The aim is to find the strain along [1-100] under uniaxial stress that brings the density of ZrHfN2 (P-6m2) to 10.35 g/cm³, to within 0.01 g/cm³. Calculations use PBE in VASP. Runs can only be done at -0.5, 0, +0.5 and +1 %.

A first run at 0 % returns 10.38 g/cm³.

The value so far is too high. Since stretching a crystal usually lowers its density, the next run uses +1 %, which gives 10.32 g/cm³.

Linearly, the last two runs point to about +0.50 %. Running at +0.5 %, the nearest available, yields 10.35 g/cm³.

That is close enough to the target of 10.35 g/cm³, and the search stops here.